This workflow searches 11 crystals that contain tantalum for one whose density of states near the Fermi level equals 0.465 states/eV per atom to within 0.020 states/eV per atom, calculating candidates one after another with PBE in GPAW.

The following table gives the volume per atom of the candidates, taken from calculations made earlier.

```
candidate	structure	volume per atom (Å³)
Ta3Nb2C5	C2/m	11.2
TaMn2Al	Heusler	13.5
TaAgW2	Cmm2	16.9
TiTaSiGe	Pmmn	15.9
TiTa3Ru4	Cmmm	15.6
TaNbW	P3m1	17.9
TaNbWC3	Imm2	10.9
TaNbW2	C2/c	16.9
TaCrC2	R-3m	10.1
Ta2Te5	I4/mmm	50.2
TaNbNi6	Pmm2	12.4
```

In earlier results for crystals that contain tantalum, crystals whose volume per atom is larger mostly have a density of states near the Fermi level that is higher, which serves as a guide for the selection.

Starting the search, TaNbW is calculated first and gives 0.984 states/eV per atom. Since the result lies above the target, a crystal with a smaller volume per atom is taken next: TaCrC2, at 10.1 Å³, which gives 0.471 states/eV per atom. The calculation for TaCrC2 gives 0.471 states/eV per atom, which meets the target. In total, two runs were needed.